Tuning the minimum direct gap of LiNbO3 (R-3c) by pressure

At which pressure does the minimum direct gap of LiNbO3 (R-3c) come to 5.27 eV, within 0.01 eV? I settle this with GLLB-SC calculations in GPAW. Before these calculations, I had relaxed the crystal structures with PBEsol. I can run the calculations only at the following settings: 0, 4, 8, 12 and 16 GPa.

At 0 GPa, the first calculation yields 5.04 eV.
I began at the extreme setting of the range. That result fell short of the target, which leaves only the settings on one side. With 8 GPa I get 5.18 eV.
From a straight line through the last two results, I expect the target near 13.1 GPa. At 12 GPa, the nearest setting I can use, the result is 5.23 eV.
Drawing a straight line through the last two runs puts the target at roughly 15.2 GPa. I take 16 GPa, the nearest available, and get 5.27 eV.
With this the target is met, and I close the search after four runs.